Our task is to find, among 10 crystals that contain aluminium, a crystal with a band gap of 3.38 eV, within 0.10 eV. Each candidate gets its own RPBE calculation in SIESTA 5.4.2. Earlier calculations already give the mean nearest-neighbour distance of each candidate, so we list them here.

```
candidate	mean nearest-neighbour distance (Å)
AlBP2 (P3m1)	2.11
Al2Ni (P-3m1)	2.50
AlIn2N3 (Cmc2_1)	2.02
AlGaInN3 (Imm2)	2.11
Al2PN (R-3m)	2.25
AlInO3 (cubic perovskite)	2.03
AlN (zinc blende)	1.91
GaAlN2 (R3m)	1.93
Al3Sb2As (Imm2)	2.59
Al11In (Amm2)	2.83
```

Here the mean nearest-neighbour distance helps us. For crystals that contain aluminium, earlier results show that a larger mean nearest-neighbour distance mostly means a smaller band gap, so we pick candidates accordingly.

The first candidate is Al3Sb2As, which gives 1.06 eV.

The result is below the target, so we go for a smaller mean nearest-neighbour distance. With GaAlN2, at 1.93 Å, we get 2.57 eV.

Since we're below the target, we try AlN, with its smaller mean nearest-neighbour distance of 1.91 Å. It gives 3.35 eV.

So this is the crystal we are looking for, and we stop after three runs.